**ZnSnO3 (R-3): setting the band gap by way of the thickness of a film with (0001) faces**

We want the thickness of a film with (0001) faces at which ZnSnO3 (R-3) has a band gap of 2.3 eV, give or take 0.1 eV. To find it we run PBE calculations with VASP. Now, runs can be done at 4.8, 9.5, 14.3 and 19.1 Å, but not at any other setting.

Our opening run at 14.3 Å yields 1.7 eV.

Too low, but one run alone doesn't show the direction, so we try 4.8 Å next and get 2.4 eV. That is within the tolerance of the target, so the search stops here.